Goal: find among 12 crystals that contain cadmium one with a density of 5.3 g/cm³ within 0.2 g/cm³. Candidates are calculated one after another using PBEsol in the unnamed code.

The table lists the mean atomic mass of all candidates, known beforehand.

```
candidate      structure  mean atomic mass (u)
ZnBe2Cd3Se6           P1                 74.54
BaNa4SrCd2Sb4         Pm                 85.73
Cd8Te4Se3S          C2/m                104.92
Zn3CdSe4           P-4m2                 78.05
Mg4CdHg5Te10          C2                124.43
Zn2CdO3             Imm2                 48.53
MnCdBi2           P4/nmm                146.33
MgCd5SeS5           P31m                 68.80
MgCd2O3             P3m1                 49.52
Ga2CdS4              I-4                 54.30
CdPtTeSe          P4/mmm                128.52
CdHClO            P6_3mc                 41.22
```

Guide for this search: among crystals that contain cadmium, those with a higher mean atomic mass mostly have a higher density. This comes from earlier results. CdHClO is calculated first. It gives 4.6 g/cm³. The result is below the target. Ga2CdS4 has a higher mean atomic mass (54.30 u) and is tried next. It gives 4.1 g/cm³. Ga2CdS4 went the wrong way. So the mean atomic mass alone does not decide the result. The search continues. With the result too low, the next pick was ZnBe2Cd3Se6, whose mean atomic mass was higher at 74.54 u. It gave 5.4 g/cm³. This crystal fits. The search is complete after three runs.